Among 14 crystals of 5 elements, a crystal is sought whose shear modulus equals 56 GPa to within 2 GPa. Candidates are calculated one after the other with SevenNet-0+D3(BJ) in SevenNet.

Earlier calculations provide the formation energy for each candidate, as given in the following table.

```
candidate             formation energy (eV/atom)
Ba2Sr4SnPbO2 (P-4m2)                     -1.5646
ZrHfTiGeO8 (I-4)                         -3.0056
ZnAlGaSiAs4 (I-4)                        -0.2640
Y3ScAl4In4N12 (P3m1)                     -0.9221
BaSrTiSnO6 (F-43m)                       -2.8017
Rb2BaMgP2O8 (P-3m1)                      -2.6373
Sr2CaGa3Ge3H3 (R3)                       -0.5304
HfTiBrN2Cl (Pm)                          -1.7730
CuSiH12N2O6 (P-1)                        -1.0653
ZnCdSiGeO6 (R3)                          -1.8665
ScBi2SbTe4Se2 (Pm)                       -0.5038
Ca12Bi2Sb3PO3 (Fmm2)                     -1.6871
CaHfTiPbO6 (Pm)                          -2.9186
Zn2BeCdTe2Se2 (Cmm2)                     -0.4840
```

For crystals of 5 elements, earlier results indicate that the shear modulus is mostly lower where the formation energy is higher. The choice of the next candidate follows this. The first crystal calculated is HfTiBrN2Cl, with the result 25 GPa. Since the value is too low, a candidate with a lower formation energy follows, namely ZrHfTiGeO8 with -3.0056 eV/atom. The calculation gives 55 GPa. This crystal is the one looked for, and no further candidates need to be examined.